# Determination of the share of Se replaced by S required for a target volume per atom in Na6ZnSe4 (P6_3mc)

For Na6ZnSe4 (P6_3mc), the share of Se replaced by S required to bring the volume per atom to 24.03 Å³, within 0.10 Å³, was established by a series of PBEsol calculations with Quantum ESPRESSO 7.5. Runs can be performed only at the settings 0, 25, 50, 87.5 and 100 %, and no intermediate values are accessible.

The first calculation, performed at 50 %, yielded 22.57 Å³. As the result fell short of the target and one run does not indicate the direction, a second calculation was performed at 100 %, yielding 21.24 Å³. The direction of the last step was incorrect, and the next run was therefore performed at 25 %. A value of 23.42 Å³ was found. Linear estimation from the last two runs gives approximately 4 %. The calculation was therefore performed at 0 %, the nearest setting available, and gave 24.06 Å³. With this value, the target is reproduced within the tolerance, and the search was terminated.